Goal: an electron affinity of 1.802 eV, within 0.100 eV, among 9 films that contain bromine. One candidate per run, calculated with HSE06 in Quantum ESPRESSO. Crystal structures come from a prior relaxation with PBEsol.

The band gap of every candidate is known from earlier calculations and is listed below.

| candidate | crystal structure | film | band gap (eV) |
|---|---|---|---|
| Li2BrF(11-20) | – | 8 Å, F at the surface | 5.93 |
| LiAg2BrCl2(11-20) | P3m1 | 7.7 Å | 3.44 |
| RbBr(110) | rock salt | 14.5 Å | 4.90 |
| Sr4H7Br(001) | – | 14 Å, Br at the surface | 4.32 |
| CsBr(001) | rock salt | 3.6 Å | 5.09 |
| Li2BrCl(11-20) | – | 8 Å, Cl at the surface | 6.43 |
| Ba2BrCl3(001) | – | 9 Å, Br at the surface | 6.20 |
| Li2IBr(11-20) | – | 8 Å, I at the surface | 5.68 |
| Si4Br(0001) | – | 13 Å, H-capped, Br at the surface | 1.24 |

Earlier results for films that contain bromine indicate that those with a larger band gap mostly have a smaller electron affinity, and the search uses this. Run 1: CsBr(001), giving 1.166 eV. The result lies below the target, so the search moves to a smaller band gap. Sr4H7Br(001), at 4.32 eV, gives 2.282 eV. A straight line through the last two results puts the target at a band gap of about 4.65 eV. Of the remaining candidates, RbBr(110) comes nearest (4.90 eV) and gives 1.351 eV. The search ended without a match. Based on the results so far and the search rule, the wanted crystal should have a band gap between 4.32 eV and 4.90 eV, but no untried candidate falls in that range. The closest result was that of RbBr(110), at 1.351 eV.